The search covers 12 crystals of space group P3m1 that contain sulfur, with a target elastic constant C11 of 95.5 GPa and a tolerance of 1.0 GPa. The elastic constant C11 of one candidate at a time is calculated with MACE-MPA-0 in MACE 0.3.16. The table lists the mean nearest-neighbour distance of the candidates, as obtained in earlier calculations.

```
candidate   mean nearest-neighbour distance (Å)
ScAgSO                                   2.2482
CaBeSeS                                  2.3711
In2CS                                    2.2792
Mg3Cd3SeS5                               2.5225
Hg6TeSe2S3                               2.6537
Zn3TeSeS                                 2.4553
Hg3TeSeS                                 2.6965
Zn6TeS5                                  2.3761
Cd3TeSeS                                 2.6719
ZnBeCdS3                                 2.2649
BeCd3Se2S2                               2.4542
Cd2Hg2SeS3                               2.6035
```

The choice of candidates follows a trend seen in earlier results for crystals of space group P3m1 that contain sulfur, where a larger mean nearest-neighbour distance mostly goes with a lower elastic constant C11.

The first candidate is Hg3TeSeS, with a calculated elastic constant C11 of 61.2 GPa.

Too low. Moving to a smaller mean nearest-neighbour distance, the next candidate is CaBeSeS (2.3711 Å), with a result of 48.7 GPa.

For CaBeSeS, the result departed from the target, in contrast to the expected trend. This shows that the mean nearest-neighbour distance alone does not decide the result. The search continues. Since the value falls short of the target, a crystal with a smaller mean nearest-neighbour distance is chosen next. This is ZnBeCdS3, at 2.2649 Å, which gives 94.5 GPa.

The search ends here, since this crystal meets the target within the tolerance.